The effective hole mass across crystals of 5 elements: finding a match

We search 11 crystals of 5 elements for an effective hole mass of 0.5 mₑ, allowing a deviation of 0.1 mₑ. The calculations, one candidate at a time, use r2SCAN in the unnamed code. The structures entering these calculations come from an earlier relaxation with PBE. For every candidate the band gap is known from earlier calculations, and the table below summarises these values.

```
candidate       structure  band gap (eV)
Mg2Zn2Si4P5N3          P1            1.5
Mg4Ti2SiGeO12          R3            3.7
MgZn3Cd2Hg2Se8         Cm            0.9
NaCa2LaTi4O12       P-42m            2.3
ZrHfSiGeO8             Cm            4.3
Na4MgTe2BrCl         I4mm            1.1
AlGa2In2As2P3          Cm            1.1
Mg2Zn2Si4P3N5          P1            2.1
MgZnCdHgSe4          Aem2            1.1
Na4SiGeS5O             Cm            2.6
LaLuSc2Al4O12        C2/m            4.2
```

Since earlier results for crystals of 5 elements show that those with a larger band gap mostly have a larger effective hole mass, we let the band gap guide our choice. We begin the search with Na4SiGeS5O, obtaining an effective hole mass of 1.3 mₑ. Since we are above the target, the next candidate should have a smaller band gap. We choose Mg2Zn2Si4P5N3, whose band gap is 1.5 eV, and get 0.8 mₑ. Because the value is above the target, we look for a smaller band gap and take Na4MgTe2BrCl (1.1 eV). Its result is 0.6 mₑ. That makes this crystal the one sought, and no further candidates need to be checked.